**Finding the biaxial strain in the (0001) plane at which WMoTeS3 (P3m1) reaches a target volume per atom**

Target: a volume per atom of 19.80 Å³ ± 0.05 Å³ for WMoTeS3 (P3m1). Runs with PBE+D3(BJ) in VASP vary the biaxial strain in the (0001) plane until the target is met. Runs are possible only at 0, +1, +2 and +3 %.

The first try uses +2 % and yields 19.48 Å³. The current result is too low. It is known that stretching a crystal usually gives it more volume. This points to +3 %, which gives 19.79 Å³. The value falls within the tolerance. No further run is needed.